# The mean nearest-neighbour distance of MgCu2SiS4 (I-42m) as a function of biaxial strain in the (001) plane

At which biaxial strain in the (001) plane does the mean nearest-neighbour distance of MgCu2SiS4 (I-42m) reach 2.2127 Å, within 0.0005 Å? I answer this question with calculations using LDA in GPAW. Calculations are available only at the following settings: 0, +0.75, +1.5 and +2.25 %.

I started the search at 0 %, where the value comes out as 2.2030 Å. The value so far is too low. Since stretching a crystal usually moves its atoms apart, I move to +0.75 %, which gives 2.2063 Å. A linear estimate from the last two results places the target near +2.20 %. I therefore ran at +2.25 %, the closest setting available, which gives 2.2130 Å. This lies within the tolerance of the target, so I end the search here, after three runs.

The table below lists all the runs described above, in the order in which I made them.

```
strain (%)	mean nearest-neighbour distance (Å)
0	2.2030
0.75	2.2063
2.25	2.2130
```